Using PET-OMAD-S+D3(BJ) in UPET 0.3.1, we calculate the change in volume per atom of one candidate at a time, looking among 15 point defects in crystals that contain oxygen for one that gives 4.034 % within 0.200 %. The table below lists the distance to the site's neighbours of each candidate, taken from earlier calculations.

\begin{tabular}{lrrr}
\hline
candidate & crystal structure & defect & mean distance to neighbours (Å) \\
\hline
ZnGaNO & Pca2\_1 & Ge-doped, cell of 32 atoms & 1.8543 \\
Mg2ZnCdO4 & P3m1 & 6.25\% Cl & 2.3522 \\
K3TaO8 & I-42m & Rb-doped, cell of 24 atoms & 2.7458 \\
BaSrZr2O6 & Imm2 & 8.33\% F & 2.1878 \\
Ba2ZrTiO6 & Fm-3m & Ta-doped, cell of 40 atoms & 1.9779 \\
BaSrO2 & C2/m & 11.1\% La, −3.6\% biaxial strain in the (11-20) plane & 2.5167 \\
SiGeO4 & P-42\_1m & Ga-doped, cell of 24 atoms & 1.9268 \\
SrTiO3 & cubic perovskite & Si-doped, cell of 40 atoms & 1.8277 \\
ZnSnO3 & R3c & Al-doped, cell of 40 atoms & 1.9502 \\
SnO2 & I4\_1/amd & Ti-doped, cell of 30 atoms & 1.9700 \\
Li2SiO3 & Cmc2\_1 & Zn-doped, cell of 36 atoms & 1.9791 \\
Bi2SiO5 & Cmc2\_1 & S-doped, cell of 32 atoms & 2.0524 \\
Bi2S2O & P4/nmm & 12.5\% Te & 2.9471 \\
AlAgO2 & P6\_3/mmc & 12.5\% As & 2.0528 \\
MgZn3Cd2O6 & C2 & 25\% Sb & 2.1228 \\
\hline
\end{tabular}

Among point defects in crystals that contain oxygen, earlier results show that the change in volume per atom is mostly larger when the distance to the site's neighbours is larger. This guides our choice of candidate.

To begin, we take Zn-doped Li2SiO3, which gives 1.960 %.

Since the value falls short, we look for a larger distance to the site's neighbours. Mg2ZnCdO4 with 6.25% Cl has 2.3522 Å, and its result is 3.904 %.

This lies within the tolerance, so the search ends with this crystal.